Using VASP 6.6.1 with PBE, we search for the strain along [1-100] under uniaxial stress at which Cs4TaBiF12 (P-3m1) reaches a mean nearest-neighbour distance of 2.295 Å, within 0.001 Å. Calculations are available only at the following settings: -3, -2, -1 and 0 %.

A first run at 0 % yields 2.304 Å. The value so far is too high. Since stretching a crystal usually moves its atoms apart, the next setting should lie on the side this indicates, so we try -2 %. It gives 2.298 Å. A straight line through the last two runs reaches the target at about -3.0 %. The nearest available setting is -3 %, which gives 2.295 Å. This is within the tolerance of the target, so the search ends here.

The table below lists all of these runs in the order in which they were made.

| strain (%) | mean nearest-neighbour distance (Å) |
|---|---|
| 0 | 2.304 |
| -2 | 2.298 |
| -3 | 2.295 |